### Band gap of BiSb3Se6 (single layer) as a function of biaxial strain in its plane

I wanted to know at which biaxial strain in its plane the band gap of BiSb3Se6 (single layer) reaches 0.32 eV, within 0.01 eV. I answered this with calculations using PBEsol in GPAW 26.7.0. I can only run the calculation at the following settings: 0, +0.75, +1.5 and +2.25 %.

At +0.75 %, the first run gives 0.45 eV.
That is too high, and one run does not show which way to go, so I made a second run at 0 %. It gives 0.52 eV.
Drawing a straight line through the last two points puts the target at about +2.14 %. At +2.25 %, the closest available setting, the result is 0.32 eV.
This meets the target: at +2.25 % the result is 0.32 eV, after three runs in all.